Screening films with (010) faces that contain nitrogen for a target ionisation energy

We have 16 films with (010) faces that contain nitrogen and want the one whose ionisation energy is 6.643 eV, give or take 0.070 eV. Each candidate is calculated separately with HSE06@PBE in GPAW. Before these calculations, the structures had been relaxed with a different method, PBEsol.

Here are the band gaps of the candidates, taken from calculations done before:

| candidate | crystal structure | film | band gap (eV) |
|---|---|---|---|
| ZrSiN2F2(010) | Fdd2 | 9.8 Å | 4.2 |
| MgSiN2(010) | Pna2_1 | 12.9 Å | 4.3 |
| Y2AlGaN4(010) | Cm | 7.0 Å | 2.6 |
| AlB3PN3(010) | Cm | 4.2 Å | 1.5 |
| AlBN2(010) | Pmc2_1 | 10.0 Å | 3.3 |
| Mg2Be4P3N(010) | Cm | 3.5 Å | 3.2 |
| Al2GaN3(010) | Imm2 | 18.7 Å | 3.7 |
| AlGaPN(010) | Cm | 8.7 Å | 1.7 |
| HfWN2O2(010) | Pc | 15.1 Å | 2.9 |
| Ga3AlN4(010) | Cm | 6.3 Å | 3.3 |
| B4PN3(010) | Cm | 5.4 Å | 3.8 |
| KCSN(010) | – | 13 Å, S at the surface | 5.3 |
| AlGaInN3(010) | Cm | 8.1 Å | 2.3 |
| GaAl3N4(010) | Cm | 6.3 Å | 3.8 |
| AlIn2N3(010) | Imm2 | 15.2 Å | 1.6 |
| CsCNO(010) | Pnma | 9.6 Å | 5.6 |

For films with (010) faces that contain nitrogen, previous results suggest that the band gap and the ionisation energy tend to rise together. So a candidate with a larger band gap is likely to have a higher ionisation energy as well.

1. The first candidate is GaAl3N4(010), and its ionisation energy comes out at 6.768 eV.
2. To bring the value down, the next candidate needs a smaller band gap. That is Al2GaN3(010), with 3.7 eV, which gives 6.598 eV.

So this crystal is the one, found after two runs.